## Finding a target longitudinal speed of sound among crystals of two elements

We search 9 crystals of two elements for a longitudinal speed of sound of 5.313 km/s, within 0.050 km/s, running PBEsol in the unnamed plane-wave code on a single candidate at each step. For all candidates, the mean atomic mass is available beforehand, as listed below.

```json
[
  {"candidate": "AuPt (R-3m)", "mean atomic mass (u)": 196},
  {"candidate": "NbGe2 (P6_222)", "mean atomic mass (u)": 79},
  {"candidate": "SiGe7 (P-43m)", "mean atomic mass (u)": 67},
  {"candidate": "NbSi2 (P6_222)", "mean atomic mass (u)": 50},
  {"candidate": "TaW7 (Cmmm)", "mean atomic mass (u)": 183},
  {"candidate": "CoCu (Amm2)", "mean atomic mass (u)": 61},
  {"candidate": "TiMo3 (P2/m)", "mean atomic mass (u)": 84},
  {"candidate": "Zr3Al (Pm-3n)", "mean atomic mass (u)": 75},
  {"candidate": "Ir3Ge (I4/mcm)", "mean atomic mass (u)": 162}
]
```

Among crystals of two elements, a higher mean atomic mass mostly goes with a lower longitudinal speed of sound, according to earlier results. The search uses this to choose among the candidates.

A calculation on CoCu opens the search and returns 5.602 km/s. To bring the result down toward the target, we choose a higher mean atomic mass: Zr3Al with 75 u, giving 5.321 km/s. With this result, the crystal matches the target, and the search finishes.